We search 10 crystals of three elements for a minimum direct gap of 3.089 eV, within 0.100 eV, calculating one candidate after another with PBE as implemented in VASP. The crystal structures had been relaxed beforehand with LDA. Below we list the mean atomic mass, which is already available for all candidates.

| candidate | mean atomic mass (u) |
|---|---|
| Al2CO (P-6m2) | 20 |
| SnSiO4 (Cmmm) | 35 |
| AlGaO3 (C2/m) | 29 |
| GaInN2 (Pmn2_1) | 53 |
| AlBAs2 (R3m) | 47 |
| MnCo2O4 (spinel) | 34 |
| Ge2SiN4 (P2_1/m) | 33 |
| MgV2O6 (C2/m) | 25 |
| AlIn2Sb3 (P3m1) | 104 |
| InCuTe2 (I-42d) | 108 |

Earlier results for crystals of three elements show that those with a higher mean atomic mass mostly have a smaller minimum direct gap, which helps guide the choice here. First up is AlGaO3, which gives 3.509 eV. Too high, so a higher mean atomic mass is called for. The next choice is SnSiO4, at 35 u, and it yields 2.494 eV. A linear estimate through the two most recent results gives a mean atomic mass of about 31 u. Of the candidates still available, Ge2SiN4 lies nearest at 33 u, and its result is 3.079 eV. This is the crystal we were looking for, so the search stops here.